Ti2Rh (I4/mmm): setting the distance to the site's neighbours by share of Ti replaced by Nb

Using UPET with PET-OMAD-S, we look for the share of Ti replaced by Nb at which the distance to the site's neighbours of Ti2Rh (I4/mmm) comes to 2.8816 Å, to within 0.0001 Å. Sampling is restricted to 0, 2.78, 5.56 and 10 %, with nothing in between.

The search begins at 10 %, with a result of 2.8843 Å. Starting from an extreme setting gave a value that was too high. That leaves settings on one side only, and 5.56 % comes next, with a result of 2.8818 Å.

Moving further in the same direction, a run at 2.78 % yields 2.8812 Å. Neither 2.78 % nor 5.56 % hits the target of 2.8816 Å within the tolerance, although the two neighbouring settings bracket it. With 2.8818 Å, 5.56 % comes closest. On a straight line between their results, the target falls at about 4.6 %.

For reference, every run from the steps above is collected here, in order.

| share replaced (%) | mean distance to neighbours (Å) |
|---|---|
| 10 | 2.8843 |
| 5.56 | 2.8818 |
| 2.78 | 2.8812 |